The question is at which share of Ba replaced by Sr the band gap of BaSnO3 (cubic perovskite) reaches 1.73 eV, within 0.03 eV. I answered it with r2SCAN calculations in VASP. Settings other than 0, 33.3, 66.7 and 100 % cannot be run.

The first setting is 100 %. The result is 2.15 eV.
With the first run at the limit of the range giving a value that was too high, every remaining setting lies on one side of it. Next in line was 66.7 %, which gave 1.94 eV.
The last two runs give a linear estimate of about 33 %. The next run is at 33.3 %, the nearest setting, and gives 1.74 eV.
This lies within the tolerance of the target, which ends the search.

All runs described above are listed below in the order they were made.

```json
[
  {"share replaced (%)": 100, "band gap (eV)": 2.15},
  {"share replaced (%)": 66.7, "band gap (eV)": 1.94},
  {"share replaced (%)": 33.3, "band gap (eV)": 1.74}
]
```